Goal: find the biaxial strain in the plane normal to [001] at which the shortest interatomic distance of Ge (diamond) reaches 2.451 Å, within 0.002 Å. Calculations with LDA in the unnamed plane-wave code are used to answer this. Of all possible settings, only -3, -2.5, -2, -1.5, -1, -0.5, 0, +1.5, +2, +2.5 and +3 % can be used in a run.

A first run is made at -2.5 % and gives 2.410 Å. Because stretching a crystal usually moves its atoms apart, a value that is too low means stepping toward -1.5 %. Result: 2.420 Å. A straight line through the last two runs reaches the target near +1.60 %. The nearest available setting is +1.5 %, which gives 2.450 Å. This meets the tolerance. Search finished.